For a set of 11 crystals of space group P3m1 that contain sulfur, the task is to find one with a Young's modulus of 64.87 GPa, within 1.00 GPa. Candidates are calculated one by one with rev-vdW-DF2 in CP2K 2026.2.

For each candidate, the mean nearest-neighbour distance was already available from earlier calculations:

| candidate | mean nearest-neighbour distance (Å) |
|---|---|
| NbMoSe3S | 2.5365 |
| Ti2Se3S | 2.5338 |
| MoSeS | 2.4836 |
| SiSeS | 2.3947 |
| ZrHfSe2S2 | 2.5952 |
| TaPtSnS6 | 2.4944 |
| TiSeS | 2.4660 |
| CdHgS2 | 2.5690 |
| HfSnS4 | 2.5780 |
| Zr2Se3S | 2.6542 |
| PtSnS4 | 2.5136 |

Earlier results for crystals of space group P3m1 that contain sulfur show that those with a larger mean nearest-neighbour distance mostly have a lower Young's modulus. This was used to guide the choice of the next candidate. The first calculation, for Zr2Se3S, gives 60.66 GPa. This is too low, so a crystal with a smaller mean nearest-neighbour distance is next: ZrHfSe2S2, whose mean nearest-neighbour distance is 2.5952 Å. It gives 65.17 GPa. This crystal is therefore the one the search was looking for.